The goal is a mean nearest-neighbour distance of 1.916 Å for Si3H (P-3m1), give or take 0.001 Å. The question is what biaxial strain in the (0001) plane gets there. We use rev-vdW-DF2 calculations in VASP 6.6.1 to find out. Runs were possible at a fixed set of settings only. These were -2, -1, 0, +1 and +2 %.

At 0 %, the calculation gives 1.931 Å. It is known that stretching a crystal usually moves its atoms apart. With the value too high, the search turns to −2 %. The result there is 1.915 Å.

This is close enough to the target of 1.916 Å. The search stops after two runs. The runs suggest, by interpolation, that 1.916 Å itself is reached at about −1.88 %.